At which pressure does the minimum optical phonon frequency of Ga2InAsP2 (P3m1) reach 39.49 cm⁻¹, within 0.40 cm⁻¹? We answer this with PBEsol calculations in Quantum ESPRESSO. The search is limited to 0, 2, 4 and 6 GPa. Runs at other settings are not possible.

First run: 0 GPa, giving 44.75 cm⁻¹. The first run used an end setting and gave a value that was too high. Only settings on one side remain. The next is 4 GPa, which gives 39.66 cm⁻¹. The result meets the tolerance. We stop here.